The question is which biaxial strain in the (001) plane brings the band gap of Si3Ge3N8 (Pm) to 3.02 eV, with a tolerance of 0.01 eV. It is answered with PBE calculations in VASP 6.6.1. Results can be obtained for -0.5, 0, +0.5 and +1 %, and for no setting in between or beyond.

Starting at 0 %, the result is 3.08 eV. This is above the target, and one run does not show which direction lowers it, so a second run is made at -0.5 %. It gives 3.14 eV. From a straight line through the two latest points, the target lies at about +0.50 %. At +0.5 %, the nearest setting, the result is 3.02 eV. This run is within the tolerance. No further settings are tried.

The table below lists all runs described above in the order they were performed.

| strain (%) | band gap (eV) |
|---|---|
| 0 | 3.08 |
| -0.5 | 3.14 |
| 0.5 | 3.02 |